Calculations with PBEsol in VASP 6.6.1 are used to determine the pressure at which the Poisson's ratio of FeS2 (Pa-3) comes to 0.213, within a tolerance of 0.002. Runs can be made at 0, 5, 10, 15 and 20 GPa, but not at values in between or beyond these.

We begin at 0 GPa, where the calculation yields 0.175. With the first setting at the end of the range giving a value that is too low, there is only one direction left in which to look. The search therefore continues with 5 GPa, which yields 0.189. The linear estimate based on the two most recent runs is about 13.6 GPa. Since 15 GPa is the nearest setting available, we calculate there and find 0.212. The result is close enough to the target value of 0.213 to fall within the tolerance, and the search is complete after three runs.